Target: a volume per atom of 10.197 Å³ for H9C14I (Pnma), within 0.100 Å³. Parameter: pressure. Method: r2SCAN+D4+SOC in the unnamed code. Runs are limited to 0, 1.5, 3 and 6 GPa.

At 0 GPa, the calculated value is 11.211 Å³. The current result is too high. Since pressure lowers the volume per atom, the next run uses 3 GPa, on the side this indicates. It gives 9.663 Å³. The linear estimate is 2.0 GPa. The next run is therefore at 1.5 GPa, and it gives 10.205 Å³. The result is within the tolerance, so no further runs are needed. Total: three runs.